The task was to determine the share of Sb replaced by As that brings the maximum zone-centre vibration frequency of BaMg2Sb2 (P-3m1) to 271 cm⁻¹ within 2 cm⁻¹. I used PBEsol in VASP for this. The calculations can only be carried out at 0, 25, 50, 75 and 100 %, so the answer is limited to these settings.

The first run, at 100 %, gave 296 cm⁻¹. With the extreme setting of the first run giving too high a result, every remaining candidate lay on a single side of it. Of these, 75 % was tried next, and the calculation returned 289 cm⁻¹.

The last two runs, joined by a straight line, suggest about 11 %. At 0 %, the nearest setting available, the result was 261 cm⁻¹. On a straight line through the two latest runs, the target falls at about 27 %. The run at 25 %, the closest available, gave 270 cm⁻¹. With this result the target is met within the tolerance, after four runs.